The aim is to find the biaxial strain in the (001) plane at which WTeS (Pm) has a volume per atom of 22.2 Å³, within 0.1 Å³. The runs use rev-vdW-DF2 in VASP. The possible settings are -1, 0, +1 and +2 %. Values between them were not calculated.

A first calculation at 0 % yields 21.9 Å³.
The result so far was too low. Since stretching a crystal usually gives it more volume, the next run used +1 %. It gave 22.2 Å³.
This is within the tolerance, and the search ended.